The question here is which pressure gives ZrW2Mo (P2/m) a Fermi velocity of 5.258 ×10⁵ m/s, to within 0.040 ×10⁵ m/s. Calculations with PBE, run in VASP 6.6.1, are used to answer it. The possible settings for a run are limited to 0, 5, 10 and 20 GPa, so the answer has to be found among these values.

A first calculation at 0 GPa returns 4.906 ×10⁵ m/s.

The starting setting was the most extreme one available, and the value it produced was too low. It follows that the answer must lie among the settings on one side only. The next step therefore takes 10 GPa, with the result 5.263 ×10⁵ m/s.

With this the target of 5.258 ×10⁵ m/s is met within the tolerance, and the search is complete.